Finding the strain along [0001] under uniaxial stress at which CaBe2As2 (P-3m1) reaches a target minimum direct gap

At what strain along [0001] under uniaxial stress is the minimum direct gap of CaBe2As2 (P-3m1) equal to 1.988 eV, within 0.030 eV? We answer with r2SCAN runs in GPAW. Only the settings -2, -1, 0, +1 and +2 % can be used for runs.

A first run at 0 % yields 1.739 eV. Too low. A single run does not tell the direction, so we try -2 % as well and get 1.996 eV. The result meets the target 1.988 eV within the tolerance, so no further run is needed. To hit 1.988 eV exactly, interpolation between the runs suggests about -1.94 %.